Looking among crystals of space group Cmmm for one with a given Debye temperature

The search covers 14 crystals of space group Cmmm, looking for a Debye temperature of 594.09 K within 20.00 K, and each candidate is calculated individually with PBEsol in the unnamed plane-wave code. From earlier calculations, the mean nearest-neighbour distance of each candidate is already known:

| candidate | mean nearest-neighbour distance (Å) |
|---|---|
| TaNbAl10Pt4 | 2.61 |
| NbMoSi4 | 2.64 |
| LiNb2O5 | 2.06 |
| TaAl6W | 2.69 |
| Y2Sc4AlGaN8 | 2.15 |
| TaNb | 2.84 |
| ThVB4 | 2.02 |
| Pb6Te4SeS | 3.07 |
| ZrHf3N4 | 2.24 |
| SnPb3S4 | 2.91 |
| TiNbMo2 | 2.69 |
| HfTa | 2.91 |
| Sc2BiF9 | 2.04 |
| TiAl6W | 2.68 |

In earlier results for crystals of space group Cmmm, those with a larger mean nearest-neighbour distance have mostly had a lower Debye temperature, and this guides the choice here.

The first candidate is Pb6Te4SeS, and its Debye temperature comes out at 190.29 K.

As the result lies below the target, the search continues with ZrHf3N4, where the mean nearest-neighbour distance is smaller at 2.24 Å, and obtains 533.15 K.

A linear estimate from the last two results points to a mean nearest-neighbour distance of roughly 2.09 Å. The nearest remaining crystal is LiNb2O5 (2.06 Å), and its result is 593.63 K.

This is the one we were after, which ends the search after three runs.